Using PBEsol in VASP, we look through 10 crystals that contain palladium one by one for a density of 6.25 g/cm³, within 0.20 g/cm³.

The following table lists the candidates together with their mean atomic mass, known beforehand.

<table>
<tr><th>candidate</th><th>mean atomic mass (u)</th></tr>
<tr><td>Zr3Cu3PdSi2 (P-62m)</td><td>70</td></tr>
<tr><td>In3Pd2 (P-3m1)</td><td>111</td></tr>
<tr><td>Li2InPd (F-43m)</td><td>59</td></tr>
<tr><td>TaPdSi (Pnma)</td><td>105</td></tr>
<tr><td>CeAl3NiPd (P6_3/mmc)</td><td>64</td></tr>
<tr><td>ZrPdSi (half-Heusler)</td><td>75</td></tr>
<tr><td>Ca2MgPd2 (Immm)</td><td>63</td></tr>
<tr><td>CoNi2PdSi8 (Pmm2)</td><td>42</td></tr>
<tr><td>Co3NiPd4 (R-3m)</td><td>83</td></tr>
<tr><td>MgPd3 (Cu3Au type)</td><td>86</td></tr>
</table>

Previous results for crystals that contain palladium point to a trend: a higher mean atomic mass mostly comes with a higher density. The search follows this trend.

For Ca2MgPd2, the first candidate, the calculated density is 4.77 g/cm³.

This is below the target, so we move to a crystal with a higher mean atomic mass, namely ZrPdSi (75 u), which gives 6.82 g/cm³.

From a straight line through the last two results, the mean atomic mass we want is about 72 u. The nearest remaining candidate is Zr3Cu3PdSi2 (70 u), giving 7.40 g/cm³.

For Zr3Cu3PdSi2, the result moves away from the target, which the rule of thumb did not lead us to expect. Other factors besides the mean atomic mass must play a part, so the search goes on. Since the value is too high, a crystal with a lower mean atomic mass comes next. That is CeAl3NiPd, at 64 u, and it yields 6.39 g/cm³.

The result meets the target of 6.25 g/cm³, so this is the crystal we wanted.